The question is which share of Ge replaced by Sn gives CaGaGeH (P3m1) a lattice parameter c of 4.802 Å, allowing 0.008 Å. It is settled by PET-OMAD-S calculations in UPET. The data cover the settings 0, 33.3, 66.7 and 100 % and no others.

The first run, at 66.7 %, gives 4.751 Å.

Since one run cannot show the direction, a second is made at 0 % after this low value. It returns 4.647 Å.

On a straight line through the previous two results the target falls at about 99 %. Running at 100 %, the nearest setting, gives 4.799 Å.

The search is complete after three runs, since the result lies within the tolerance.

Listed in order of execution, the runs are as follows.

\begin{tabular}{lr}
\hline
share replaced (\%) & c (Å) \\
\hline
66.7 & 4.751 \\
0 & 4.647 \\
100 & 4.799 \\
\hline
\end{tabular}